This memo reports a search among 14 crystals that contain germanium for one with a volume per atom of 26.86 Å³, to within 0.60 Å³. Candidates are calculated one after another with rev-vdW-DF2 using VASP. Already available for all candidates is the mean atomic mass, shown below.

| candidate | mean atomic mass (u) |
|---|---|
| Ge2SnSb2S6 (R3m) | 63.62 |
| V4Ge3Sn2C3 (P3m1) | 57.93 |
| GePb4C3 (Pmm2) | 117.18 |
| PdGeS3 (C2/m) | 55.05 |
| Ge2Sn3C9 (R3m) | 43.53 |
| Sc2GeSb2S7 (P-3m1) | 52.54 |
| Lu2Au2GeSn (P3m1) | 155.87 |
| SiGe2Pb (P-4m2) | 95.14 |
| Ge4S3O (Pm) | 50.34 |
| Si4GeC3 (P6_3mc) | 27.63 |
| TiGeO3 (P4mm) | 33.70 |
| CuGeSb2Te5 (P3m1) | 113.08 |
| Ge4Te3Se (Pm) | 94.04 |
| ZnGeO2 (Cmc2_1) | 42.50 |

Within crystals that contain germanium, the mean atomic mass and the volume per atom have tended to rise together: those with a higher mean atomic mass mostly have a larger volume per atom. This informs the choice. Starting with Ge4S3O gives a volume per atom of 19.78 Å³. Too low. Moving to a higher mean atomic mass, the next candidate is SiGe2Pb (95.14 u), which gives 26.97 Å³. That matches the target of 26.86 Å³, and the search ends after two runs.